Density of MgWN2 (P6_3/mmc) as a function of biaxial strain in the (0001) plane

At which biaxial strain in the (0001) plane does the density of MgWN2 (P6_3/mmc) reach 9.93 g/cm³, within 0.02 g/cm³? MACE-MPA-0 calculations in MACE 0.3.16 are used to find out. Calculations are available only at -1, 0, +1 and +2 %.

At 0 %, the first calculation yields 9.77 g/cm³. Because stretching a crystal usually lowers its density, a value that is too low points to -1 % as the next setting. That run gives 9.93 g/cm³. The tolerance is met, and the search concludes.